## The strain along [001] under uniaxial stress required for a chosen volume per atom in BeS (zinc blende)

The volume per atom of BeS (zinc blende) depends on the strain along [001] under uniaxial stress. We seek the setting that gives 14.090 Å³, within 0.009 Å³, using calculations with PBEsol in VASP. Calculations are available only at the following settings: -1.5, -0.75, 0, +0.75 and +1.5 %.

A first calculation at 0 % gives a value of 14.182 Å³.

Because stretching a crystal usually gives it more volume, a result that is too high tells us on which side of the current setting to look. The next run uses −1.5 % and yields 14.095 Å³.

This agrees with the target within the tolerance, and the search concludes.